The volume per atom should be 19.319 Å³, within 0.600 Å³. Candidates: 12 crystals of space group C2/m, calculated in turn with SevenNet-l3i5 in SevenNet 0.13.0.

The table lists the mean atomic mass, known beforehand, for each candidate.

```
candidate   mean atomic mass (u)
NiPt2Ir2                   166.7
Co2NiSe4                    70.3
Y4PClO4                     48.6
Ni2AsP                      55.8
Lu2Pb2O7                    79.7
Co2NiSn2S2                  68.3
TlBiSeS                    131.1
Cd4PbTe5                   129.5
LuScTi2O7                   38.9
Ba2PbBiS6                   88.3
Sr2NbRuO6                   46.5
Co5Rh                       66.3
```

The choice of candidates follows a trend seen earlier for crystals of space group C2/m. Those with a higher mean atomic mass mostly have a larger volume per atom.

First candidate: Cd4PbTe5, volume per atom 30.007 Å³.

Too high, so a crystal with a lower mean atomic mass is next: Co5Rh (mean atomic mass 66.3 u). It gives 11.429 Å³.

A straight line through the last two results puts the target at a mean atomic mass of about 93.1 u. Nearest remaining: Ba2PbBiS6 (88.3 u), which gives 27.995 Å³.

Linear estimate: target near mean atomic mass 76.8 u. Lu2Pb2O7, at 79.7 u, is closest among those left and gives 16.992 Å³.

After four runs, no crystal was found. The search rule and the results point to a mean atomic mass from 79.7 u to 88.3 u. No remaining candidate lies in that window. Closest so far: Lu2Pb2O7, with 16.992 Å³.